Goal: among 15 crystals of three elements, one with a formation energy of -0.964 eV/atom, within 0.100 eV/atom. I run PBEsol in VASP 6.6.1 on the candidates one after the other. Candidates with their mean atomic mass, known in advance:

| candidate | structure | mean atomic mass (u) |
|---|---|---|
| Ir6GeAs | R-3m | 163 |
| Y3CrO6 | P-62m | 41 |
| LiPt3B | P6/mmm | 121 |
| Hf3Si3As8 | C2 | 87 |
| ZrVAl6 | P4/mmm | 38 |
| Co2Ni3Pd | P3m1 | 67 |
| TlSiP | R3m | 88 |
| ReW3O12 | Pmm2 | 58 |
| HfSn3Se8 | Pmmm | 97 |
| Cd2AgAu | Heusler | 132 |
| NbV3O8 | C222 | 31 |
| Sr3AsN | Pnma | 70 |
| VMoN2 | P-3m1 | 44 |
| Mn4SeS3 | P3m1 | 49 |
| PdWGe | P-62m | 121 |

From what I have seen before for crystals of three elements, the mean atomic mass and the formation energy tend to rise together. I pick candidates on that basis. The first candidate is HfSn3Se8, and its formation energy comes out as -0.379 eV/atom. That is too high, so next is a crystal with a lower mean atomic mass: Sr3AsN, at 70 u. It gives -0.964 eV/atom. That matches -0.964 eV/atom within tolerance, so I have my crystal.